The task is to find, among 9 films with (10-10) faces that contain selenium, a crystal whose density of states near the Fermi level lies within 0.1 states/eV per atom of 0.4 states/eV per atom. Candidates are calculated one after the other with PBEsol in GPAW.

Values of the mean nearest-neighbour distance for all candidates come from earlier calculations and are shown here.

| candidate | crystal structure | film | mean nearest-neighbour distance (Å) |
|---|---|---|---|
| Fe3Se2S(10-10) | – | 10 Å, S at the surface | 2.4069 |
| Au3SeS2(10-10) | – | 10 Å, Se at the surface | 2.3953 |
| Ni3Te2Se(10-10) | – | 10 Å, Se at the surface | 2.5341 |
| Pt2Te3Se(10-10) | – | 14 Å, Se at the surface | 2.6145 |
| FeSe(10-10) | NiAs type | 6.4 Å | 2.4174 |
| Fe3TeSe2(10-10) | – | 10 Å, Te at the surface | 2.4733 |
| VCrSe2(10-10) | P-3m1 | 6.3 Å | 2.4557 |
| MnZnSe2(10-10) | P-3m1 | 6.5 Å | 2.6002 |
| V3P2Se(10-10) | – | 8 Å, Se at the surface | 2.3386 |

Since earlier results for films with (10-10) faces that contain selenium show that those with a larger mean nearest-neighbour distance mostly have a lower density of states near the Fermi level, the mean nearest-neighbour distance of each candidate offered a guide to where its density of states near the Fermi level would lie.

Starting with Fe3TeSe2(10-10), the calculation gives 1.1 states/eV per atom. The result is too high. Turning to a larger mean nearest-neighbour distance, the next candidate is Pt2Te3Se(10-10) (2.6145 Å), which gives 0.4 states/eV per atom. This crystal is the one that was looked for, and the search ends after two runs.